## Finding the biaxial strain in the (001) plane at which RbHO (Cmcm) reaches a target band gap

Target: a band gap of 5.439 eV for RbHO (Cmcm), with a tolerance of 0.010 eV. We vary the biaxial strain in the (001) plane and calculate each case with PBE0@PBE in GPAW. Before these calculations, the structures had been relaxed with PBE. Only -2, -1, 0, +1 and +2 % are possible settings for a run here.

Run one, at -1 %: 5.404 eV.
That is too low. One run does not tell us which way to go, so we try +1 % next and get 5.292 eV.
A linear estimate through the last two runs points to about -1.6 %. We run the nearest setting, -2 %, and obtain 5.460 eV.
-2 % and -1 % are neighbouring settings, and the target of 5.439 eV lies between their results. Neither result is within the tolerance, though. The closer one is -2 %, at 5.460 eV. A straight line between the two results reaches 5.439 eV at about -1.6 %.